### Finding the thickness of a film with (11-20) faces that gives ZnCd3Se2S2 (R3m) a wanted minimum direct gap

For ZnCd3Se2S2 (R3m), we look for the thickness of a film with (11-20) faces that brings the minimum direct gap to 1.591 eV, within 0.030 eV. Each setting is calculated with PBEsol, using Quantum ESPRESSO 7.5. The available settings are 4.1, 6.2, 8.2 and 10.3 Å. Runs at other values are not possible.

At 4.1 Å the result is 2.106 eV.

Next run: 6.2 Å, which gives 1.705 eV. It was chosen because the first run used a setting at one end of the range and gave too high a value, so all remaining candidates lie on one side.

That moved toward the target without reaching it. Going further, to 8.2 Å, gives 1.606 eV.

With this, the target 1.591 eV is met within the tolerance. The search is complete.